# WMoO6 (P4/mmm): pressure required for a given volume per atom

We look for the pressure at which WMoO6 (P4/mmm) has a volume per atom of 13.325 Å³, within 0.030 Å³. The runs use LDA in VASP. Only the following settings are available for calculation: 0, 2.5, 5 and 7.5 GPa.

Starting at 2.5 GPa gives 13.376 Å³. The value so far is too high. Since pressure lowers the volume per atom, the next run uses 5 GPa. It gives 13.250 Å³. The search ends without a match. The neighbouring settings 2.5 GPa and 5 GPa give results on either side of 13.325 Å³, and both lie outside the tolerance. The nearer of the two is 2.5 GPa (13.376 Å³). Linear interpolation places the target at about 3.5 GPa.